## The elastic constant C11 of crystals that contain titanium and the search for a match

We want a crystal with an elastic constant C11 of 655 GPa, to within 20 GPa, from a list of 14 crystals that contain titanium. The calculations, with LDA in Quantum ESPRESSO 7.5, go one candidate at a time. The table below gives the volume per atom for each candidate, taken from earlier calculations.

```
candidate         structure  volume per atom (Å³)
Ti4C3N                Pm-3m                 9.514
TiTc              CsCl type                14.076
Ti3CdC                Pm-3m                14.283
TiSnO3     cubic perovskite                11.534
HfTi2C3              I4/mmm                10.543
BaTiO3                  R3m                12.297
Hf3TiB8              P6/mmm                 9.250
TiNiSi         half-Heusler                13.646
TiN               rock salt                 9.083
TiAlCu2             Heusler                12.765
TiSi4C5                 R3m                10.598
TiInAg2             Heusler                16.893
TiPdGe         half-Heusler                16.534
Ba2TiNbO6             Fm-3m                12.780
```

Among crystals that contain titanium, a larger volume per atom has mostly gone together with a lower elastic constant C11 in earlier results, and the search makes use of this. The calculation for TiInAg2, the first candidate, gives 138 GPa. The last result lies below the target, which calls for a smaller volume per atom. The candidate Hf3TiB8, at 9.250 Å³, yields 656 GPa. Hf3TiB8 meets the target with 656 GPa, after two runs.